TaNbV2O8 (Immm): volume per atom as a function of strain along [001] under uniaxial stress

The question addressed was at what strain along [001] under uniaxial stress the volume per atom of TaNbV2O8 (Immm) would be 11.25 Å³, with a tolerance of 0.01 Å³. It was answered by a series of PBE calculations in SIESTA. Only the settings -0.8, 0, +0.8 and +1.6 % were accessible to the calculations.

The first run, at 0 %, gave 11.20 Å³. The current value was too low, and because stretching a crystal usually gives it more volume, the search turned to the side this implied. At +0.8 % the result was 11.26 Å³. The value was within the tolerance, so the search concluded after two runs. Interpolating between the runs, the setting for precisely 11.25 Å³ was estimated at about +0.667 %.